At which pressure does the maximum zone-centre phonon frequency without LO shift of ZrNbSi2 (Pmmm) reach 412.14 cm⁻¹, within 1.00 cm⁻¹? Calculations with PBE in CP2K answer this. Calculations are available only at 2.5, 5, 7.5 and 10 GPa.

The first run, at 5 GPa, gives 398.52 cm⁻¹. The result falls short of the target, and one run cannot show the way, so a run at 7.5 GPa follows. It yields 405.38 cm⁻¹. By a straight line through the last two results, the target lies at about 10.0 GPa. Run at the nearest setting, 10 GPa: 411.88 cm⁻¹. The target 412.14 cm⁻¹ is met within the tolerance, which ends the search after three runs.

All runs described above, in order of execution:

| pressure (GPa) | max. phonon at Γ, no LO shift (cm⁻¹) |
|---|---|
| 5 | 398.52 |
| 7.5 | 405.38 |
| 10 | 411.88 |